I looked for the share of Ti replaced by Hf at which the mean nearest-neighbour distance of TiN (rock salt) comes to 2.100 Å, within 0.007 Å, using PET-OMAD-S in UPET 0.3.1. The available settings for runs are 0, 25, 50, 75 and 100 %, and no others.

The first setting is 25 %. The result is 2.147 Å. Too high. One point does not tell which way to move, so the next run is at 0 % and gives 2.101 Å. That is close enough to 2.100 Å, so no further runs are needed.